At which strain along [11-20] under uniaxial stress does the density of CeIr3 (R-3m) reach 16.331 g/cm³, within 0.007 g/cm³? We answer this with BEEF-vdW calculations in VASP. The choice is limited to -1.6, -0.8, 0, +0.8 and +1.6 %. A run at a setting in between is not possible.

The first setting is 0 %. It gives 16.256 g/cm³. The last run gives a value that is too low. The next setting follows from the fact that stretching a crystal usually lowers its density. It is −0.8 %, and it gives 16.295 g/cm³.

Fit a straight line to the last two points. It predicts the target at about −1.54 %. So we try −1.6 %, which gives 16.333 g/cm³. The result lies within the tolerance of the target value. We stop.